Using MACE-MPA-0 in MACE, we calculate the volume per atom of Cr2TeO6 (P4_2/mnm) at several settings of the biaxial strain in the (001) plane, looking for the one that gives 11.079 Å³ within 0.020 Å³. Runs are available at -0.75, 0, +0.75 and +1.5 % and at no other settings.

Starting at 0 %, the calculation returns 10.844 Å³. Our current value is too low. Because stretching a crystal usually gives it more volume, the next run uses +1.5 %, and the result is 11.072 Å³. This is within the tolerance of the target, so the search ends here after two runs.